We searched for the pressure that brought the lattice parameter a of ZnSn4S5 (I4/mmm) to 3.984 Å, within 0.006 Å, using rev-vdW-DF2 calculations in VASP. The available settings were 0, 1.5, 3 and 4.5 GPa, and no runs were made at other values.

At 3 GPa, the first calculation gave 4.003 Å.

The value at that point was too high. Since pressure usually shortens the lattice parameters, the next run used 4.5 GPa, which gave 3.971 Å.

No setting met the requirement. The neighbouring settings 3 GPa and 4.5 GPa gave results on either side of 3.984 Å, and both were outside the tolerance. 4.5 GPa came closest, at 3.971 Å, and linear interpolation placed the target at roughly 3.9 GPa.